Selecting a crystal by band gap from crystals that contain selenium

Among 11 crystals that contain selenium, one with a band gap of 1.84 eV, within 0.04 eV, was sought by calculating candidates in sequence with VASP and G0W0@PBEsol. The geometry of each crystal comes from a prior relaxation with PBE+D3(BJ).

The search draws on the known mean atomic mass of each candidate, given in this table.

<table>
<tr><th>candidate</th><th>structure</th><th>mean atomic mass (u)</th></tr>
<tr><td>NbSe2Br2</td><td>C2/m</td><td>82.1</td></tr>
<tr><td>BiSb3Te2Se4</td><td>Pm</td><td>114.5</td></tr>
<tr><td>W2Te3Se</td><td>P3m1</td><td>138.2</td></tr>
<tr><td>GaInSe2</td><td>P-6m2</td><td>85.6</td></tr>
<tr><td>Hf2Se3S</td><td>P3m1</td><td>104.3</td></tr>
<tr><td>Al4Se3S</td><td>P3m1</td><td>47.1</td></tr>
<tr><td>Sc2TeSe2</td><td>R3m</td><td>75.1</td></tr>
<tr><td>NbSeSBr2</td><td>Cm</td><td>72.7</td></tr>
<tr><td>W2SeS3</td><td>P3m1</td><td>90.5</td></tr>
<tr><td>WTeSe</td><td>P-6m2</td><td>130.1</td></tr>
<tr><td>In2SeS</td><td>P-3m1</td><td>85.2</td></tr>
</table>

Earlier results for crystals that contain selenium show that those with a higher mean atomic mass mostly have a smaller band gap, and I used this to guide the choice.

A first calculation for BiSb3Te2Se4 gave 0.44 eV. This is too low, so I turned to a crystal with a lower mean atomic mass: Al4Se3S, whose mean atomic mass is 47.1 u. It gave 2.01 eV. As the result was above the target, the next candidate needed a higher mean atomic mass. NbSeSBr2, with 72.7 u, gave 1.84 eV. That places the crystal within the tolerance, and the search among the candidates ended there.